Screening crystals of two elements by density: a guide for beginners

Suppose we need a crystal with a density of 3.27 g/cm³, within 0.30 g/cm³, and we have 12 crystals of two elements to choose from. The density is calculated with PBEsol+D3(BJ) in VASP, one candidate at a time. The table below gives the mean atomic mass of each candidate, a value we already know before the search begins.

| candidate | structure | mean atomic mass (u) |
|---|---|---|
| In3Cd | Fm-3m | 114.2 |
| SiC | P6_3mc | 20.0 |
| HfO2 | P4_2/mnm | 70.2 |
| Cd3Ir | Cu3Au type | 132.4 |
| SnTe | CsCl type | 123.2 |
| FeNi | P4/mmm | 57.3 |
| WS2 | P-6m2 | 82.7 |
| LaH3 | Fm-3m | 35.5 |
| LaIn | CsCl type | 126.9 |
| FePt | P4/mmm | 125.5 |
| ScGa3 | Cu3Au type | 63.5 |
| AuW | zinc blende | 190.4 |

A helpful pattern comes from earlier results for crystals of two elements: when the mean atomic mass is higher, the density is mostly higher too. We use this to decide where to look.

Our first choice is WS2. Its density turns out to be 10.08 g/cm³. To bring the value down toward the target, we pick a crystal with a lower mean atomic mass, namely SiC with 20.0 u. It yields 3.27 g/cm³. This crystal therefore meets the target of 3.27 g/cm³ within the tolerance, and the search stops after two runs.